We search 13 crystals of three elements for a Young's modulus of 54 GPa, with a tolerance of 6 GPa. Candidates are calculated one by one using SevenNet-0 in SevenNet 0.13.0.

Previous calculations provide the volume per atom of each candidate. The table lists them.

```
candidate,volume per atom (Å³)
Ge3Te2Se (I4/mmm),25.9
TaSi2C3 (P3m1),11.7
Zr2GaC (P6_3/mmc),17.4
RbCdF3 (cubic perovskite),18.3
MgAuPt4 (P-6),16.1
Zn5Co3Ru2 (P-6m2),13.4
Mg5Cu2O7 (I4/mmm),9.6
MnCoAs4 (P2/m),15.7
Nb5VNi2 (P-4m2),16.0
Hf6C5N (P-3m1),12.4
CoPdGe (P4/nmm),13.7
Al5Ni4Cu (C2/m),13.3
Co6PdPt (P4/mmm),12.1
```

The search is guided by earlier results for crystals of three elements: where the volume per atom is larger, the Young's modulus is mostly lower. The first candidate is TaSi2C3. Its Young's modulus comes out as 214 GPa. We need a lower value and therefore a larger volume per atom. The next candidate, RbCdF3 (18.3 Å³), yields 58 GPa. The result matches the target of 54 GPa, so this is the crystal sought. The search ends after two runs.